### Screening crystals of four elements for one particular minimum direct gap

Here are 11 crystals of four elements. We want one whose minimum direct gap comes to 2.143 eV, within 0.200 eV. Candidates are calculated one after another with HSE06@PBE in GPAW 26.7.0. The geometries used here were relaxed in advance with PBEsol. The following table lists the known mean atomic mass of each candidate:

```
candidate           mean atomic mass (u)
BaZrAl2O6 (P4/mmm)                  37.9
Na2LiN3O6 (Imm2)                    15.9
NaMgHBr2 (Pmmm)                     41.6
Li2HClO (Pnma)                      13.3
Li4SiGeO6 (Cm)                      18.7
BaCaC2O6 (R-3m)                     29.7
B4SbAsP2 (Pmm2)                     37.7
Zn3Cd4Te6Se (Cm)                   106.5
HfZn4SiO8 (I-4)                     42.6
Na2MoSnO6 (R-3)                     35.7
Zn6TeSe3S2 (Cm)                     68.4
```

For crystals of four elements, the mean atomic mass and the minimum direct gap tend to move in opposite directions. Earlier results show that a higher mean atomic mass mostly means a smaller minimum direct gap. The search follows that hint.

The search opens with NaMgHBr2. Its minimum direct gap is 5.058 eV. The result is too high. The next pick is Zn6TeSe3S2, with a higher mean atomic mass of 68.4 u. It returns 2.073 eV. It lies within the tolerance, so this is the crystal that was sought. The search took two runs.